Which of 16 crystals of two elements reaches a mean nearest-neighbour distance of 2.584 Å within 0.030 Å? I address this with GFN1-xTB calculations in tblite, one candidate after another. For guidance, the table below gives the known mean atomic mass of each candidate.

| candidate | structure | mean atomic mass (u) |
|---|---|---|
| V2N | P-31m | 39 |
| Ge9Pb | Cm | 86 |
| Bi2Se3 | Pnma | 131 |
| NiRu11 | Pmm2 | 98 |
| CuCl2 | fluorite | 45 |
| SiC2 | P3m1 | 17 |
| WS2 | P4_2/mnm | 83 |
| SiGe3 | Imm2 | 61 |
| WS2 | Pnma | 83 |
| GeC | P6_3mc | 42 |
| Ge4Sn | Imm2 | 82 |
| GeSn | Pm | 96 |
| Si3C5 | P3m1 | 18 |
| Si7Sn | P3m1 | 39 |
| Si5Ge7 | P3m1 | 54 |
| NiRu7 | Im-3m | 96 |

Earlier results for crystals of two elements show that those with a higher mean atomic mass mostly have a larger mean nearest-neighbour distance. I use this trend to guide the choice of the next candidate.

A first calculation for V2N yields 1.969 Å. Since the value is too low, the next candidate should have a higher mean atomic mass. I take NiRu11 (98 u), which yields 2.656 Å. The value lies above the target, so I select GeSn, with a lower mean atomic mass of 96 u. I find 2.584 Å. The calculation for GeSn gives 2.584 Å and thus meets the target. In total, I needed three runs.